At which biaxial strain in the (100) plane does the in-plane stress of Sn4TeSeS2 (Pm) come to -0.203 GPa, within 0.050 GPa? Calculations with rev-vdW-DF2, performed in VASP, are used to answer this. Only the following settings can be evaluated: -1, -0.5, +0.5 and +1 %.

The search begins at +1 %, which gives 0.447 GPa.
With the result too high, the next setting is chosen on the side indicated by physics: more stretching needs more tensile stress. The run at +0.5 % returns 0.226 GPa.
From a straight line through the previous two points, the target should be reached at roughly -0.47 %. The next run, at -0.5 %, gives -0.234 GPa.
The result is close enough to the target, and the search stops after three runs.

The following table records all runs described above, in chronological order.

\begin{tabular}{lr}
\hline
strain (\%) & in-plane stress (GPa) \\
\hline
1 & 0.447 \\
0.5 & 0.226 \\
-0.5 & -0.234 \\
\hline
\end{tabular}